Identification of a crystal with a specified transverse speed of sound among crystals of space group R3 that contain oxygen

The task was to find which of 8 crystals of space group R3 that contain oxygen has a transverse speed of sound of 2.84 km/s, within 0.04 km/s. The transverse speed of sound was calculated for one candidate at a time with MACE-MPA-0 in MACE. Earlier calculations had given the following values of mean nearest-neighbour distance for the candidates.

| candidate | mean nearest-neighbour distance (Å) |
|---|---|
| BaAl2SnO6 | 1.998 |
| KNaSb2O6 | 2.109 |
| LuGaO3 | 2.036 |
| TiMn2SnO6 | 2.026 |
| Gd3GaO6 | 2.124 |
| Na2Li2Ta3NbO12 | 1.992 |
| Al3GaIn4O12 | 1.988 |
| TiIn3O6 | 2.076 |

For crystals of space group R3 that contain oxygen, earlier results indicated that the transverse speed of sound was mostly lower where the mean nearest-neighbour distance was larger. The search made use of this.

1. Run one was done for Al3GaIn4O12 and gave 3.70 km/s.
2. Since the value exceeded the target, TiIn3O6 was chosen for its larger mean nearest-neighbour distance of 2.076 Å. The result was 2.83 km/s.

This crystal fulfilled the target, 2.84 km/s, and the search ended after two runs.